We look among 12 crystals of space group P4/mmm that contain fluorine for one with a volume per atom of 22.5 Å³, within 0.7 Å³. The volume per atom is calculated with SevenNet-0 in SevenNet 0.13.0, one candidate after another.

The table below gives the mean atomic mass of each candidate, which is known beforehand.

```
candidate  mean atomic mass (u)
InHF2                      38.5
Tl2SnPbF6                  84.9
AlH2F                      12.0
TlH2F                      56.3
Rb2ClF                     56.3
Li2ClF                     17.1
Rb2SnPbF6                  61.1
InH2F                      34.0
LiAgF2                     38.2
GaH2F                      22.7
Pb2SbF                    138.8
SrCaF4                     33.9
```

We know from earlier results that, within crystals of space group P4/mmm that contain fluorine, a higher mean atomic mass usually comes with a larger volume per atom, and we let this guide the choice.

The first candidate is GaH2F. Its volume per atom is 11.4 Å³. To raise the value, the next candidate is Tl2SnPbF6, with a higher mean atomic mass, namely 84.9 u. Its result is 21.8 Å³. The result agrees with the target within the tolerance, so the search ends with this crystal.